Runs with MACE-MPA-0+D3(BJ) in MACE 0.3.16 are used to find the pressure at which MgZn2SnO4 (P-42m) has a lattice parameter c of 4.56 Å, to within 0.01 Å. Calculations are available only at the following settings: 0, 4, 8 and 12 GPa.

Starting at 4 GPa, the result is 4.63 Å. As the result to date is too high, and because pressure usually shortens the lattice parameters, the search moves to 12 GPa. This gives 4.56 Å. This value is acceptable, being within the tolerance, and the search concludes with two runs in all.